The aim here is to find the pressure at which Cu3N (Pm-3m) has a shortest interatomic distance of 1.879 Å, to within 0.002 Å. The runs were done with PBEsol in the unnamed code. Calculations are available only at the following settings: -1, 0, 0.9 and 22.5 GPa.

At 0 GPa, the starting point, the result is 1.882 Å.

The value so far is too high. Since pressure usually brings the atoms closer together, the next setting to try is 0.9 GPa, which gives 1.878 Å.

That meets the target within the tolerance, which ends the search after two runs.